Which of 12 crystals that contain gallium has a band gap of 4.810 eV, within 0.200 eV? We calculate the band gap candidate by candidate with mBJ in VASP 6.6.1. A relaxation with PBEsol precedes these calculations and fixes the structures. For each candidate we already know the mean atomic mass, given below:

```
candidate    structure  mean atomic mass (u)
Ga3Sb2As         I-4m2                  87.9
ScGa2InO6           R3                  39.5
LiGaO2            R-3m                  27.2
Sc2AlGa3PN5         P3                  35.6
Al3Ga2BAs6        P31m                  56.7
GaNO4              I-4                  24.6
Al5GaSb6            Pm                  77.9
Al2GaAs3          Imm2                  58.1
GaB3As4          P-43m                  50.2
ScGa5N6             Cm                  39.8
MgZnGa4O8        F-43m                  35.5
Al2GaIn2Sb5       Imm2                  96.2
```

Among crystals that contain gallium, a higher mean atomic mass has mostly gone together with a smaller band gap in earlier results, and the search makes use of this. Candidate one is Al5GaSb6, which yields 1.443 eV. Since the result is too low, we go to a lower mean atomic mass: ScGa5N6, at 39.8 u, gives 3.397 eV. This is too low, so we take a crystal with a lower mean atomic mass next: GaNO4, whose mean atomic mass is 24.6 u. It gives 7.114 eV. A straight line through the two latest results points to a mean atomic mass near 34.0 u. Of the candidates left, MgZnGa4O8 (35.5 u) fits best. It gives 4.862 eV. We accept MgZnGa4O8, which gives 4.862 eV and thus meets the target after four runs.